Finding the biaxial strain in the (0001) plane that gives Cd2TeS (P3m1) the wanted volume per atom

Task: find the biaxial strain in the (0001) plane at which the volume per atom of Cd2TeS (P3m1) reaches 29.182 Å³, within 0.050 Å³. Each trial is a PBEsol calculation in GPAW. Keep in mind that calculations are possible at -0.75, 0, +0.75 and +1.5 % only.

We start at 0 % and obtain 29.022 Å³.

So far the result is too low, and it is known that stretching a crystal usually gives it more volume. The search therefore continues with +0.75 % and obtains 29.269 Å³. No setting meets the tolerance. The target of 29.182 Å³ lies between the results for 0 % and +0.75 %, two neighbouring settings, but neither is close enough. The closer one is +0.75 %, with 29.269 Å³. A straight line between the two results reaches 29.182 Å³ at about +0.49 %.